Finding the biaxial strain in the (100) plane that gives GaInCu2O4 (Pnnm) a wanted minimum direct gap

We look for the biaxial strain in the (100) plane that brings the minimum direct gap of GaInCu2O4 (Pnnm) to 0.31 eV, allowing a deviation of 0.02 eV. The runs are PBE calculations carried out in VASP. Calculations are available only at -1, 0, +1 and +2 %, so the answer has to be chosen from among these settings.

At +1 %, the first run gives a value of 0.37 eV. That lies above the target. To learn which way to move, we add a run at +2 %, which gives 0.27 eV. The target of 0.31 eV lies between the results for +1 % and +2 %, which are neighbouring settings, yet neither result is within the tolerance. The closer of the two is +2 %, with 0.27 eV, and a straight line between the two results reaches the target at about +1.6 %.